Which of these 11 crystals of three elements has a density of 5.0 g/cm³, give or take 0.2 g/cm³? One candidate at a time, PBE calculations in VASP answer that.

Each candidate's mean atomic mass is already available and listed here.

| candidate | mean atomic mass (u) |
|---|---|
| Li2GdIn (Heusler) | 71 |
| Na3Li2Cl5 (C2/m) | 26 |
| WMoSi4 (C2/m) | 65 |
| MnCdS2 (P-3m1) | 58 |
| Al2Cu3Pt3 (R-3m) | 104 |
| BaZrO3 (I4/mcm) | 55 |
| KFeSe2 (C2/c) | 63 |
| Sc2BN3 (C2/m) | 24 |
| MnFeTe2 (P-3m1) | 91 |
| CaZn4Pd (Cmmm) | 68 |
| LaFeSe3 (R3m) | 86 |

Earlier results for crystals of three elements show that those with a higher mean atomic mass mostly have a higher density, which helps guide the choice.

1. I began with MnFeTe2 and got a density of 7.6 g/cm³.
2. With the last result too high, WMoSi4 follows (mean atomic mass 65 u, which is lower), and it gives 8.0 g/cm³.
3. That moved away from the target for WMoSi4, so the rule based on mean atomic mass clearly has limits. Since the result is above the target, I picked Na3Li2Cl5, with a lower mean atomic mass of 26 u, and got 2.1 g/cm³.
4. That is too low, so a crystal with a higher mean atomic mass comes next: MnCdS2, whose mean atomic mass is 58 u. It gives 5.0 g/cm³.

This crystal matches 5.0 g/cm³ within tolerance, which ends the search.